The aim is to find the pressure at which Zr3Hf3Al6C10 (P3m1) has a volume per atom of 12.01 Å³ (tolerance 0.03 Å³). Calculations were run with PBE in GPAW 26.7.0. The available settings are limited to 0, 2.5, 5 and 10 GPa.

The first run, at 5 GPa, gives 11.87 Å³. The current value is too low, and pressure lowers the volume per atom. The search therefore continued with 2.5 GPa, which produced 12.01 Å³. This meets the target within the tolerance, and the search finished after two runs.